At which strain along [0001] under uniaxial stress does the volume per atom of MoSiC2 (P3m1) come to 11.84 Å³, give or take 0.01 Å³? We answer this with r2SCAN runs in VASP. The available settings are limited to -1.5, 0, +1.5 and +3 %, and the answer must be sought among these.

We started at 0 % and got 11.63 Å³. The value so far is too low. Since stretching a crystal usually gives it more volume, the next run uses +1.5 %, which gives 11.73 Å³. A straight line through the last two runs hits the target at about +3.1 %. The nearest available setting is +3 %, which gives 11.83 Å³. That matches 11.84 Å³ within the tolerance. Search finished.